Finding the strain along [111] under uniaxial stress at which the density of TiPtGe (half-Heusler) is 10.15 g/cm³, within 0.01 g/cm³, took several PET-MAD-S 1.6+D3(BJ) calculations in UPET, which I describe below. The settings open to us are -1, 0, +1 and +2 %, and no other values can be run.

My starting point was 0 %, and the result there was 10.10 g/cm³. The value so far was too low, and since stretching a crystal usually lowers its density, the next setting had to lie on the side that corrects this. I chose −1 %, which gave 10.14 g/cm³. Since this lies within the tolerance, the search was complete after two runs.